# Crystals that contain cadmium: search by mean nearest-neighbour distance

We search 15 crystals that contain cadmium for a mean nearest-neighbour distance of 2.50 Å within 0.02 Å, running PET-OMat-S+D3(BJ) in UPET 0.3.1 for one candidate after another. The table below lists the known mean atomic mass for every candidate.

```json
[
  {"candidate": "MgZnCdHgTe4", "structure": "I-4", "mean atomic mass (u)": 114},
  {"candidate": "Cd2TeSe", "structure": "I-42d", "mean atomic mass (u)": 108},
  {"candidate": "CdCu2SnO4", "structure": "P-3m1", "mean atomic mass (u)": 53},
  {"candidate": "Cd5PbTeSe5", "structure": "Cm", "mean atomic mass (u)": 108},
  {"candidate": "CdHg3SeS3", "structure": "Amm2", "mean atomic mass (u)": 111},
  {"candidate": "ZnCd3S4", "structure": "P-43m", "mean atomic mass (u)": 66},
  {"candidate": "Ta2Cd2O7", "structure": "Fd-3m", "mean atomic mass (u)": 64},
  {"candidate": "Zn3CdTe2Se2", "structure": "P3m1", "mean atomic mass (u)": 90},
  {"candidate": "Cd2GeSnP4", "structure": "P1", "mean atomic mass (u)": 68},
  {"candidate": "Cd4TeSe3", "structure": "P3m1", "mean atomic mass (u)": 102},
  {"candidate": "CdHgBr2Cl2", "structure": "P2_1/m", "mean atomic mass (u)": 91},
  {"candidate": "MgCdTe2", "structure": "I-42d", "mean atomic mass (u)": 98},
  {"candidate": "MgCdCl4", "structure": "P2/m", "mean atomic mass (u)": 46},
  {"candidate": "CdO", "structure": "wurtzite", "mean atomic mass (u)": 64},
  {"candidate": "Zn2Cd4Se5S", "structure": "Cm", "mean atomic mass (u)": 84}
]
```

For crystals that contain cadmium, earlier results link a higher mean atomic mass to a larger mean nearest-neighbour distance in most cases. This trend guides which candidate is tried next.

We start with CdHg3SeS3. Its mean nearest-neighbour distance comes out as 2.56 Å.

Since the value is too high, we choose Cd2TeSe, whose mean atomic mass is lower at 108 u. The result is 2.70 Å.

Cd2TeSe goes against the rule of thumb: its result is further from the target, so other factors besides the mean atomic mass matter. Since the value is too high, we choose Zn3CdTe2Se2, whose mean atomic mass is lower at 90 u. The result is 2.55 Å.

A linear estimate from the last two results points to a mean atomic mass near 84 u. The closest remaining candidate is Zn2Cd4Se5S, at 84 u, with a result of 2.50 Å.

This crystal meets the target of 2.50 Å within tolerance, so the search stops.